## Setting the minimum direct gap of Al2Ga3P5 (Cm) by means of the strain along [100] under uniaxial stress

Calculations with VASP at the LDA level were used to find the strain along [100] under uniaxial stress for which the minimum direct gap of Al2Ga3P5 (Cm) lies within 0.01 eV of 1.94 eV. Only a fixed set of settings could be run, namely -3, -2, -1 and 0 %.

I began at 0 %, which gave 1.87 eV. At the extreme setting used first, the result came out too low. This left settings on one side only, and the following run, at -2 %, gave 1.98 eV. According to a linear estimate, the target lies at about -1.3 %. The run at -1 %, as close to this as the settings allow, gave 1.94 eV. This falls within the tolerance, and the search was complete.

The table below collects each of these runs in chronological order.

\begin{tabular}{lr}
\hline
strain (\%) & minimum direct gap (eV) \\
\hline
0 & 1.87 \\
-2 & 1.98 \\
-1 & 1.94 \\
\hline
\end{tabular}